# Si3GeO8 (Cmmm): volume per atom against biaxial strain in the (001) plane

The task is to determine the biaxial strain in the (001) plane that brings the volume per atom of Si3GeO8 (Cmmm) to 8.52 Å³, allowing a deviation of 0.02 Å³. Each run is a rigid-ion Morse calculation in LAMMPS 22 Jul 2025. Consider only -1.6, -0.8, 0, +0.8 and +1.6 %, since runs at any other setting are not possible here.

At 0 %, the calculation yields 8.61 Å³. The current result is too high. It is known that stretching a crystal usually gives it more volume. The search therefore moves to −1.6 %, which gives 8.45 Å³. From the last two runs, a linear estimate gives −0.90 %. The run at the nearest setting, −0.8 %, yields 8.53 Å³. The value is accepted. In total, three runs were made.